**The effective hole mass of crystals of space group I4/mmm: locating a match**

We search among 9 crystals of space group I4/mmm for one with an effective hole mass of 1.26 mₑ within 0.04 mₑ, computing one candidate after the other with r2SCAN in VASP. The table below lists the minimum direct gap for each candidate, taken from earlier calculations.

```
candidate    minimum direct gap (eV)
Li2PdH4                        2.338
Cs2Sn2BrCl5                    0.829
Sc2GaN3                        0.906
ZnIn2F4                        2.936
Sr3Sn2O7                       3.462
Sr2ZnAs2                       1.030
Ca2GeO4                        4.438
SrSe2                          1.169
SrCu2S2                        1.434
```

For crystals of space group I4/mmm, earlier results link a larger minimum direct gap mostly to a larger effective hole mass. We pick candidates with this in mind.

The search begins with Cs2Sn2BrCl5 and obtains 0.09 mₑ.

Since the value is too low, we choose Sr3Sn2O7, with a larger minimum direct gap of 3.462 eV, and obtain 1.33 mₑ.

A straight line through the last two results places the target at a minimum direct gap of about 3.313 eV. Among the remaining candidates, ZnIn2F4 comes nearest, with 2.936 eV, and gives 1.24 mₑ.

With this the target 1.26 mₑ is reached, and this crystal is our answer. The search uses three runs.